### Determination of the biaxial strain in the (001) plane that gave FeHSe2 (Pnnm) the wanted maximum atomic spin moment

The task was to find the biaxial strain in the (001) plane at which the maximum atomic spin moment of FeHSe2 (Pnnm) reached 0.93 μB, within 0.01 μB. This was determined with PBE calculations in GPAW 26.7.0. Only the settings -2, -1, 0, +1 and +2 % were available for runs.

Run one was done at 0 % and gave 0.81 μB. This was too low. With only one run, the direction was not yet known, so a second run was made at -1 %. It gave 0.79 μB. Since the step had gone the wrong way, the next run was made at +1 %, giving 0.85 μB. The last step went the right way but not far enough, so the next run was at +2 %. It gave 0.94 μB. This was within the tolerance, and the search ended after four runs. An interpolation between the runs put exactly 0.93 μB at approximately +1.89 %.